This search looks for the strain along [001] under uniaxial stress at which the mean nearest-neighbour distance of TiO2 (I4_1/amd) comes to 1.936 Å, within 0.001 Å, using PET-MAD-S 1.6 in UPET. The available runs cover -2.4, -1.2, 0, +1.2 and +2.4 % and no other settings.

The first run, at 0 %, gives 1.934 Å. The value lies below the target. A single run gives no direction, so we try +1.2 % next and obtain 1.931 Å.

A linear estimate from the last two runs puts the target near -0.8 %. We run at -1.2 %, the closest available setting, and obtain 1.936 Å. This value falls within the tolerance, and the search concludes.